We set out to find which of 12 arsenic-doped crystals that contain sulfur has a substitution energy of 1.4 eV, within 0.1 eV, calculating the substitution energy with PET-OMAD-S+D3(BJ) in UPET 0.3.1 for one candidate at a time. Previous calculations provide the change in volume per atom for all candidates, which are summarised in the table that follows.

| candidate | crystal structure | defect | change in volume (%) |
|---|---|---|---|
| W4SeS7 | P3m1 | As-doped, cell of 48 atoms | -0.11 |
| Bi2Sb2Se3S3 | R3m | As-doped, cell of 30 atoms | -0.93 |
| WMo3S8 | Pmm2 | As-doped, cell of 24 atoms | 0.60 |
| Zn6Se5S | Cm | As-doped, cell of 24 atoms | 0.03 |
| CuInS2 | I-42d | As-doped, cell of 32 atoms | 1.47 |
| Zn3Hg2S5 | R3m | As-doped, cell of 30 atoms | 0.91 |
| Mo2SeS3 | P3m1 | As-doped, cell of 24 atoms | 0.59 |
| ZnCd2HgSe3S | Pm | As-doped, cell of 32 atoms | -0.13 |
| MoSeS | P-6m2 | As-doped, cell of 24 atoms | 0.50 |
| CdS | zinc blende | As-doped, cell of 32 atoms | 0.81 |
| Hg4Te3S | P-43m | As-doped, cell of 32 atoms | -1.50 |
| GaS | R-3m | As-doped, +2.4% biaxial strain in the (0001) plane, cell of 64 atoms | 0.03 |

Among arsenic-doped crystals that contain sulfur, a larger change in volume per atom has generally gone together with a higher substitution energy in earlier results, so the search was steered accordingly.

Our starting point was As-doped Zn6Se5S, for which the calculation gave 1.9 eV. The result was too high. We therefore chose a candidate with a smaller change in volume per atom, As-doped Bi2Sb2Se3S3 with -0.93 %, and obtained 1.1 eV. That was lower than wanted, so the search continued with As-doped ZnCd2HgSe3S, which has a larger change in volume per atom at -0.13 %. Its result was 1.4 eV. The search therefore stopped with this crystal as the one being looked for.